We want the strain along [1-100] under uniaxial stress that brings the mean nearest-neighbour distance of Zn5Se2S3 (R3m) to 2.3728 Å, allowing 0.0004 Å either way. Calculations with Stillinger-Weber in LAMMPS settle this. We can only run the calculation at -2, -1, 0, +1 and +2 %.

The first run, at 0 %, gives 2.3715 Å. With the value too low at this point, the physics helps: stretching a crystal usually moves its atoms apart. Following that, the next setting is +2 %, which gave 2.3730 Å. This is close enough to the target of 2.3728 Å, and the search ends after two runs. Between the runs, an interpolation puts exactly 2.3728 Å at roughly +1.73 %.